Finding the right share of S replaced by Te for a chosen band gap in HfSnSe2S2 (C2)

We want the share of S replaced by Te at which HfSnSe2S2 (C2) has a band gap of 1.809 eV, to within 0.050 eV, and we find it with PBE0 calculations in VASP. For the geometry, an earlier relaxation with r2SCAN was used. Results can be obtained for 0, 25, 50, 75 and 100 % and nothing in between.

To begin with, a run at 75 % gives 1.921 eV.
It is too high so far, but one run alone cannot tell us which way to move. A second run at 25 % gives 2.289 eV.
A straight line through the last two runs reaches the target at about 90 %. The nearest available setting is 100 %, which gives 1.785 eV.
This meets the target of 1.809 eV within the tolerance, so no further runs are needed. In all, the search took three runs.